Which of 12 crystals with the zinc-blende structure has a shear modulus of 43.8 GPa, within 2.0 GPa? To find out, I calculated the shear modulus of the candidates one at a time with MACE-MPA-0 in MACE. From earlier calculations, the mean nearest-neighbour distance of every candidate is already known. The values are as follows.

| candidate | mean nearest-neighbour distance (Å) |
|---|---|
| MgTe | 2.8097 |
| CdS | 2.5755 |
| CuI | 2.6347 |
| GaP | 2.3848 |
| MgS | 2.4711 |
| GaGe | 2.5088 |
| AlN | 1.9089 |
| SiGe | 2.4157 |
| AlSb | 2.6883 |
| MgO | 1.9934 |
| TiC | 2.0404 |
| RbF | 2.7179 |

Among crystals with the zinc-blende structure, a larger mean nearest-neighbour distance has mostly gone together with a lower shear modulus in earlier results, and this guided the search.

I began with CuI, whose shear modulus came out as 13.8 GPa.

As the value was too low, I moved to SiGe, whose mean nearest-neighbour distance of 2.4157 Å is smaller. It gave 42.9 GPa.

The search can stop here, as this crystal matches the target value, 43.8 GPa.